Goal: one of 12 crystals of space group I-4m2 with a formation energy of −2.84 eV/atom, within 0.10 eV/atom. Candidates are calculated singly with r2SCAN in VASP.

The table gives the mean nearest-neighbour distance of each candidate, taken from earlier calculations.

```
candidate   mean nearest-neighbour distance (Å)
TiSnO4                                     1.99
SrMnNiAs2                                  2.60
YAlIn2N4                                   2.16
Ga4InN5                                    1.98
GeBi2Se4                                   2.85
BaCaCu4O4                                  1.96
HfSiGeSnO8                                 1.77
TiMoN                                      2.09
TiGeO4                                     1.90
YNbSiGeO8                                  1.76
TiMoC                                      2.04
TiSiO4                                     1.80
```

For crystals of space group I-4m2, earlier results link a larger mean nearest-neighbour distance to a higher formation energy in most cases. I pick candidates with this in mind.

I start with SrMnNiAs2, which gives −0.79 eV/atom. Above the target. A crystal with a smaller mean nearest-neighbour distance comes next, BaCaCu4O4 with 1.96 Å, giving −1.51 eV/atom. The result is above the target. Next is YNbSiGeO8, with a smaller mean nearest-neighbour distance of 1.76 Å, which gives −2.89 eV/atom. This is the crystal I was looking for, so the search ends here.